# Selection of a crystal from crystals of two elements by its Debye temperature

The aim is to find which of 12 crystals of two elements has a Debye temperature of 1153 K within 40 K. Calculations with PET-OMAD-S in UPET treat the candidates one after the other. Earlier calculations give the following values of mean nearest-neighbour distance for the candidates.

```
candidate	mean nearest-neighbour distance (Å)
CuI (zinc blende)	2.5793
TiB (rock salt)	2.2448
SiO2 (rutile)	1.7665
KSb2 (cubic Laves)	3.3817
ZnTe (wurtzite)	2.6292
YCu5 (P6/mmm)	2.5343
SrSn (Cmcm)	3.1748
SnC (rock salt)	2.3710
W5Mo4 (P-3m1)	2.7194
GeC7 (P-43m)	1.6434
K2S3 (Pnma)	2.5068
Ta3Sb (Pm-3n)	2.6970
```

The choice of candidates follows a trend seen in earlier results for crystals of two elements. In these, a larger mean nearest-neighbour distance usually comes with a lower Debye temperature. For W5Mo4, the first candidate, the calculation gives 354 K. Since the result is too low, the next candidate has a smaller mean nearest-neighbour distance. SiO2 (1.7665 Å) gives 1147 K. This crystal is therefore the one we look for, and the search ends.